This search goes through 13 germanium-doped crystals that contain oxygen for a substitution energy of 10.908 eV, within 0.400 eV. r2SCAN calculations in the unnamed plane-wave code treat one candidate at a time.

Below is the change in volume per atom for each candidate, as found in earlier calculations.

```json
[
  {"candidate": "Ag3SeNO3", "crystal structure": "R3c", "defect": "Ge-doped, cell of 32 atoms", "change in volume (%)": -2.904},
  {"candidate": "MgAlInO4", "crystal structure": "R3m", "defect": "Ge-doped, cell of 28 atoms", "change in volume (%)": 2.475},
  {"candidate": "CaO", "crystal structure": "rock salt", "defect": "Ge-doped, cell of 54 atoms", "change in volume (%)": 3.514},
  {"candidate": "BiVO4", "crystal structure": "I4_1/a", "defect": "Ge-doped, cell of 24 atoms", "change in volume (%)": -0.710},
  {"candidate": "In2O3", "crystal structure": "R-3c", "defect": "Ge-doped, cell of 40 atoms", "change in volume (%)": -0.921},
  {"candidate": "Ba2In2O5", "crystal structure": "Ima2", "defect": "Ge-doped, cell of 36 atoms", "change in volume (%)": -2.519},
  {"candidate": "ZrO2", "crystal structure": "P2_1/c", "defect": "Ge-doped, cell of 24 atoms", "change in volume (%)": 3.378},
  {"candidate": "In2Si2O7", "crystal structure": "C2/m", "defect": "Ge-doped, cell of 33 atoms", "change in volume (%)": -1.027},
  {"candidate": "AlGa3O6", "crystal structure": "R3", "defect": "Ge-doped, cell of 40 atoms", "change in volume (%)": 1.231},
  {"candidate": "LaBiTeO2", "crystal structure": "I4mm", "defect": "Ge-doped, cell of 25 atoms", "change in volume (%)": 2.463},
  {"candidate": "V2O5", "crystal structure": "Pmmn", "defect": "Ge-doped, cell of 28 atoms", "change in volume (%)": -0.301},
  {"candidate": "CdSnO3", "crystal structure": "Pnma", "defect": "Ge-doped, cell of 40 atoms", "change in volume (%)": -1.862},
  {"candidate": "MgO", "crystal structure": "rock salt", "defect": "Ge-doped, cell of 54 atoms", "change in volume (%)": 1.905}
]
```

Earlier results for germanium-doped crystals that contain oxygen suggest that a larger change in volume per atom usually comes with a higher substitution energy. The search uses this.

Starting with Ge-doped In2O3 gives 1.332 eV.

The last result is too low. A larger change in volume per atom points to Ge-doped CaO (3.514 %), which gives 10.744 eV.

This crystal meets the target of 10.908 eV, and the search ends after two runs.